### Volume per atom of Ta (bcc) as a function of strain along [110] under uniaxial stress

Task: find the strain along [110] under uniaxial stress that brings the volume per atom of Ta (bcc) to 18.82 Å³ (tolerance 0.01 Å³). Method: BLYP, program: SIESTA. The calculations are restricted to the settings 0, +0.8, +1.6 and +2.4 %.

Starting at 0 % gives 18.78 Å³. The value so far is too low. Since stretching a crystal usually gives it more volume, the next run uses +1.6 %. It gives 18.86 Å³. From the last two runs, a straight line puts the target near +0.80 %. Taking the closest setting, +0.8 %, gives 18.82 Å³. This meets the target 18.82 Å³ within the tolerance. The search ends, having taken three runs.